Searching crystals that contain zinc for a wanted minimum direct gap

The question is which of 15 crystals that contain zinc has a minimum direct gap of 2.21 eV, to within 0.09 eV. To answer it, we calculate the minimum direct gap candidate by candidate, using r2SCAN in GPAW. Each candidate's volume per atom is known from earlier calculations, as shown in this table:

| candidate | volume per atom (Å³) |
|---|---|
| Zn3Hg3Te5Se (P3m1) | 30.80 |
| MgZnPI (Pmm2) | 28.01 |
| Zn4TeSe3 (P-43m) | 23.98 |
| Mg3ZnS4 (P4/mmm) | 17.30 |
| ZnSe (wurtzite) | 22.58 |
| ZnInAsSe (R3m) | 25.71 |
| MgZn2S3 (P3m1) | 20.49 |
| Y2ZnSe4 (spinel) | 26.77 |
| Zn2HgTe2Se (I-4m2) | 28.53 |
| Ca3ZnO4 (Imm2) | 15.20 |
| Mg2ZnCdSeS3 (Cm) | 23.27 |
| ZnAlInTe2S2 (C2) | 27.63 |
| HgZnTe2 (P-4m2) | 31.77 |
| ZnGaPS (R3m) | 20.06 |
| SrZn2P2 (P-3m1) | 20.47 |

To choose well, we use what earlier results show for crystals that contain zinc, namely that a larger volume per atom mostly comes with a smaller minimum direct gap.

For Zn4TeSe3, the first one we try, the minimum direct gap is 1.62 eV. The value is below the target. We move to a smaller volume per atom and pick SrZn2P2, with 20.47 Å³, which gives 1.28 eV. SrZn2P2 moved us away from the target, which the rule of thumb did not predict. This shows that the volume per atom is only part of the story. We continue the search. Since the result is too low, the next candidate should have a smaller volume per atom. We take Ca3ZnO4 (15.20 Å³) and get 2.74 eV. With a straight line through the last two results, the target should be at a volume per atom of about 17.11 Å³. Nearest to that among the rest is Mg3ZnS4, at 17.30 Å³, which gives 2.21 eV. This crystal matches the target of 2.21 eV, so we are done after four runs.